The question is which of 8 crystals of three elements has a longitudinal speed of sound of 6.8 km/s, within 0.1 km/s. I calculate the longitudinal speed of sound for one candidate at a time with SevenNet-0+D3(BJ) in SevenNet 0.13.0.

Earlier calculations give the following mean nearest-neighbour distance for the candidates.

```
candidate	structure	mean nearest-neighbour distance (Å)
Bi3AsO7	P-1	2.011
SiCO4	C222_1	1.433
Ta5NbO15	P1	1.940
Li3PSe4	I-42m	2.335
LuIn3O6	R3	2.149
TiSiO4	F222	1.690
Sr2I2O	Cmmm	2.885
ZrCdO3	R3c	2.110
```

Among crystals of three elements, a larger mean nearest-neighbour distance has mostly gone with a lower longitudinal speed of sound in earlier results. I let this guide my choice.

I start with Ta5NbO15. Its longitudinal speed of sound comes out as 5.1 km/s. Since the result falls short of the target, I choose SiCO4, with a smaller mean nearest-neighbour distance of 1.433 Å. It yields 6.8 km/s. That matches the target of 6.8 km/s within the tolerance, and I stop after two runs.